For PbTiO3 (cubic perovskite), the pressure required for a band gap of 1.543 eV within 0.004 eV is located by successive LDA runs in FLEUR. Crystal structures were relaxed beforehand with r2SCAN. Calculations are available only at the following settings: 0, 4, 8 and 12 GPa.

The first setting, 8 GPa, yields 1.514 eV. The value falls short of the target, and the direction of change is not yet known. A run at 0 GPa gives 1.569 eV.

Taking the last two results as linear gives about 3.8 GPa for the target. The nearest available setting is 4 GPa, with 1.542 eV. This lies within the tolerance, and the search ends.